We have 8 films that contain rubidium. We want one whose ionisation energy is 2.768 eV, give or take 0.200 eV. Candidates are calculated one by one with HSE06@PBE in GPAW. Structural relaxation was done first, with LDA, not with the method used for the values here.

Each candidate's band gap is already known from earlier work. Here they are.

\begin{tabular}{lrrr}
\hline
candidate & crystal structure & film & band gap (eV) \\
\hline
RbGaF4(100) & I-4m2 & 7.4 Å & 7.45 \\
RbGaHF3(100) & – & 7 Å, H at the surface & 7.70 \\
RbKNa2H4(110) & – & 10 Å, Rb at the surface & 3.23 \\
RbGaClF3(100) & – & 7 Å, Cl at the surface & 6.83 \\
RbGaBrF3(100) & – & 7 Å, Br at the surface & 5.49 \\
RbBr(110) & CsCl type & 22.4 Å & 5.00 \\
RbLiO(11-20) & P6\_3/mmc & 3.4 Å & 2.00 \\
RbF(001) & rock salt & 8.2 Å & 6.80 \\
\hline
\end{tabular}

Earlier results for films that contain rubidium show a pattern. Those with a larger band gap mostly have a higher ionisation energy. This guides our choice.

The first candidate is RbGaF4(100). Its ionisation energy comes out at 10.497 eV.

That is too high. So we pick a crystal with a smaller band gap: RbLiO(11-20), whose band gap is 2.00 eV. It gives 2.868 eV.

That is the crystal we wanted. It took two runs.